KAs4IO6 (P6/mmm): adjusting biaxial strain in the (0001) plane to reach a required mean nearest-neighbour distance

In this example, runs with PBE in Quantum ESPRESSO 7.5 are made at different settings of biaxial strain in the (0001) plane until the mean nearest-neighbour distance of KAs4IO6 (P6/mmm) lies within 0.0010 Å of 2.1304 Å. The setting can take only the values 0, +0.5, +1 and +1.5 %, and each run uses one of these.

We begin at 0 %, which yields 2.1189 Å. The current value is too low, and stretching a crystal usually moves its atoms apart. Accordingly, +1 % is chosen next. It gives 2.1285 Å.

Continuing in the same direction, the next run is at +1.5 %, giving 2.1334 Å. No setting meets the target. The target of 2.1304 Å lies between the results for +1 % and +1.5 %, which are neighbouring settings, but neither result is within the tolerance. The closest is +1 %, with 2.1285 Å. A straight line between the two results reaches 2.1304 Å at about +1.19 %.